Target uniaxial stress of NaSb (P2_1/c): scan over strain along [100] under uniaxial stress

The question was at which strain along [100] under uniaxial stress the uniaxial stress of NaSb (P2_1/c) would come to -0.32 GPa, with a tolerance of 0.03 GPa. Calculations with PET-OMat-S in UPET 0.3.1 were used to answer it. The available settings were -3, -1.5, +1.5 and +3 %, and no runs were made at other values.

At +1.5 %, the first calculation gave 0.14 GPa. Because more stretching needs more tensile stress, a value that was too high pointed towards -1.5 %. The run at -1.5 % gave -0.03 GPa. The result improved but still missed the target, so the search moved further, to -3 %, giving -0.32 GPa. The value fell within the tolerance around the target of -0.32 GPa, which ended the search.